Among 14 crystals of three elements, we seek a minimum direct gap of 5.198 eV, allowing a deviation of 0.100 eV. Calculations with PBEsol in VASP 6.6.1 proceed one candidate at a time.

We know the mean atomic mass of all candidates in advance, as the table below shows.

| candidate | structure | mean atomic mass (u) |
|---|---|---|
| La5AlO9 | R3 | 58 |
| Mg2ZnS3 | P-3m1 | 35 |
| Mg4Te3S | Cm | 64 |
| GaAlAs2 | Pm | 62 |
| SnCO4 | R-3m | 32 |
| ZrHf3Se8 | P-42m | 105 |
| Al2BiSe4 | P4/nnc | 83 |
| Na2ClF | P4/mmm | 25 |
| CsNbO3 | Amm2 | 55 |
| YTaO4 | Cmc2_1 | 56 |
| Ga7As3P4 | R3 | 60 |
| Zn3PbS4 | R3m | 66 |
| YGa5N6 | Cm | 43 |
| Ge4SnC | P2_1 | 70 |

The choice of the next candidate follows a trend seen in earlier results for crystals of three elements: a higher mean atomic mass mostly comes with a smaller minimum direct gap.

For YTaO4, our first candidate, the calculation yields 3.796 eV.

We are below the target and move to Mg2ZnS3, whose mean atomic mass of 35 u is lower. This gives 2.103 eV.

Against the rule of thumb, the result for Mg2ZnS3 moves away from the target. The mean atomic mass is thus only part of the picture, and we go on. Since the result falls short of the target, the next candidate has a lower mean atomic mass. We take Na2ClF (25 u) and find 5.173 eV.

This is the crystal the search looks for, and the search ends after three runs.